Our target is a band gap of 1.575 eV, within 0.060 eV, among 12 crystals of space group P3m1. Candidates are calculated one at a time with AM05 in SIESTA 5.4.2. Structural relaxation was carried out separately, with PBE, ahead of these calculations. For guidance we list the known mean atomic mass of each candidate:

```json
[
  {"candidate": "Y2Sc3AlN6", "mean atomic mass (u)": 35.31},
  {"candidate": "ScAlN2", "mean atomic mass (u)": 24.99},
  {"candidate": "Al3SbAsP", "mean atomic mass (u)": 51.43},
  {"candidate": "B3SbAsP", "mean atomic mass (u)": 43.35},
  {"candidate": "GeSn3C2", "mean atomic mass (u)": 75.46},
  {"candidate": "Nb3Mo3CN5", "mean atomic mass (u)": 54.05},
  {"candidate": "In2CoAu6Pd", "mean atomic mass (u)": 157.68},
  {"candidate": "Li3LaCS", "mean atomic mass (u)": 33.97},
  {"candidate": "MgZn3O4", "mean atomic mass (u)": 35.56},
  {"candidate": "In3SbAsP", "mean atomic mass (u)": 95.35},
  {"candidate": "MgZnCd2O4", "mean atomic mass (u)": 47.31},
  {"candidate": "Ga3SbAsP", "mean atomic mass (u)": 72.80}
]
```

Among crystals of space group P3m1, a higher mean atomic mass has mostly gone together with a smaller band gap in earlier results. This trend guides which candidate we try next.

First in line is Al3SbAsP. Its band gap is 0.594 eV.

The value lies below the target, so we move to ScAlN2, whose lower mean atomic mass of 24.99 u should help. It gives 3.176 eV.

Drawing a straight line through the last two points, we expect the target at a mean atomic mass of roughly 41.38 u. B3SbAsP, at 43.35 u, is the nearest of those remaining and gives 0.548 eV.

Following a straight line through the previous two results, the target lies at a mean atomic mass of about 36.18 u. We therefore take MgZn3O4, whose mean atomic mass of 35.56 u is closest among the rest, and obtain 1.288 eV.

To bring the result up, we pick a crystal with a lower mean atomic mass, namely Li3LaCS (33.97 u), and obtain 1.597 eV.

This is close enough to 1.575 eV to satisfy the tolerance, and we take this crystal as the result.